**Selection among crystals that contain zinc by elastic constant C13**

Problem: which of 12 crystals that contain zinc has an elastic constant C13 of 105.04 GPa within 4.00 GPa? The elastic constant C13 is calculated one candidate at a time with PBE in the unnamed plane-wave code.

Values of formation energy for the candidates, from earlier calculations:

```
candidate     structure  formation energy (eV/atom)
ZnCuO2            P-4m2                      -0.857
ZnCdSe2             R3m                      -0.646
Zn2AlGaIn2O8        R3m                      -1.808
ZnBe3O4           I-42m                      -2.324
Zn2Hg2SeS3         P3m1                      -0.428
TiVZn6           P4/mmm                      -0.116
ZnCdO2            P-6m2                      -1.071
HfZnFe2O6            R3                      -1.865
Zn2Cd2SeS3         P3m1                      -0.674
MgZn2HgTe4        P-4m2                      -0.478
ZnInTlO4            R3m                      -1.132
ZnCd2Se2S         I-4m2                      -0.656
```

Earlier results for crystals that contain zinc show that those with a higher formation energy mostly have a lower elastic constant C13. This guides the choice of the next candidate.

The first candidate is ZnCdSe2, with an elastic constant C13 of 31.99 GPa. The result falls short of the target. The next candidate has a lower formation energy: HfZnFe2O6 (-1.865 eV/atom), giving 102.70 GPa. This is the crystal sought. The search is complete after two runs.